At which biaxial strain in the (001) plane does the minimum direct gap of NaHO (P2_1/m) come to 2.970 eV, within a tolerance of 0.005 eV? This is established through calculations with PBEsol using the unnamed plane-wave code. Calculations can be performed only at the following settings: -2, -1, 0, +1 and +2 %.

The starting point is 0 %, which gives 2.995 eV. The result lies above the target. Since one run alone does not show which way to go, a further calculation follows at +2 %. It yields 2.937 eV. A linear estimate based on the last two results places the target near +0.9 %. The run is therefore made at +1 %, the closest available setting, and yields 2.968 eV. This value lies within the tolerance, and the search concludes.